The question is at which thickness of a film with (11-20) faces the electron affinity of GaAlN2 (P3m1) reaches 3.794 eV, within 0.020 eV. This is answered by calculations with PBE in GPAW. The crystal structures had been relaxed beforehand with PBEsol, a different method from the one used here. Apart from 4.7, 6.3, 7.9 and 9.4 Å, no settings are accessible to the runs.

The first run, at 7.9 Å, gives 3.481 eV. As the result is too low and the direction is not yet clear from one point, 6.3 Å was tried as well. This gives 3.527 eV. The last step went the right way but not far enough, so 4.7 Å is tried next. It gives 3.787 eV. With this, the tolerance is satisfied and the search was stopped.